**Tuning the work function of TiW2 (Fmmm) by thickness of a film with (100) faces**

Sought: the thickness of a film with (100) faces at which TiW2 (Fmmm) has a work function of 3.934 eV, within 0.020 eV. Calculated with PBEsol in CP2K 2026.2. Structures were relaxed beforehand with PBE. The available settings are limited to 4.8, 6.3, 7.9 and 9.5 Å.

A first run at 9.5 Å yields 4.116 eV. Because the first run, at the end of the range, already came out too high, the search moves to the remaining side and continues with 6.3 Å: 3.923 eV. That is close enough to the target, so the search stops here.